## Screening crystals that contain oxygen for a target elastic constant C11

The goal is to find, among 9 crystals that contain oxygen, a crystal with an elastic constant C11 of 262.4 GPa. A deviation of 7.0 GPa is accepted. The elastic constant C11 of each candidate is computed separately with vdW-DF in SIESTA.

Earlier calculations give the mean nearest-neighbour distance for every candidate. The following table lists them.

```
candidate                  mean nearest-neighbour distance (Å)
Li2TaNbO6 (R-3)                                          2.016
TaCdO3 (cubic perovskite)                                2.193
PbZrO3 (cubic perovskite)                                2.290
NaReO4 (I4_1/amd)                                        1.863
TaHgO3 (cubic perovskite)                                2.198
ZnO (zinc blende)                                        2.029
PbTiO3 (cubic perovskite)                                2.170
TaZnO3 (cubic perovskite)                                2.173
SnPbO3 (cubic perovskite)                                2.277
```

Within crystals that contain oxygen, the mean nearest-neighbour distances and elastic constants C11 from earlier results mostly rise together. A larger mean nearest-neighbour distance thus points to a higher elastic constant C11. This guides which candidate is tried next. We start with ZnO. The calculation gives 173.5 GPa. The value is below the target. The next candidate needs a larger mean nearest-neighbour distance. PbTiO3 has 2.170 Å and gives 263.9 GPa. This matches the target of 262.4 GPa within the tolerance. It is the crystal that was sought.